Which of 13 crystals of four elements has a band gap of 2.48 eV, within 0.20 eV? We calculate the band gap for one candidate at a time, with r2SCAN in GPAW 26.7.0. We did not relax the structures again. They had been relaxed with PBEsol before.

For each candidate we already know the mean atomic mass:

```
candidate,structure,mean atomic mass (u)
ScGa2InN4,P-42m,44.41
LiAlPI,P6_3mc,47.95
Al2GaBN4,Pm,23.82
HfTiSn2S8,C2/m,60.02
La2Zn3Pd4Ge3,P6/mmm,93.13
HfCoNiSi2,I-4m2,70.46
Cs2NaLuCl6,Fm-3m,67.65
CaMgZnO3,P3m1,29.63
Mg2Cd3Hg3O8,Pm,69.73
Sr2HfTiO6,I4/m,49.76
Zn2Pb2SeS3,P3m1,90.04
CrFeCoCu,F-43m,57.58
Ca2TiGeO6,P4/mmm,29.66
```

For crystals of four elements, earlier results link mean atomic mass and band gap. Where the mean atomic mass is higher, the band gap is mostly smaller. This helps us pick candidates. The search begins with LiAlPI, which gives 0.00 eV. Too low. We need a lower mean atomic mass, so we take CaMgZnO3 (29.63 u). It gives 2.32 eV. The result is close enough to 2.48 eV, and the search stops here.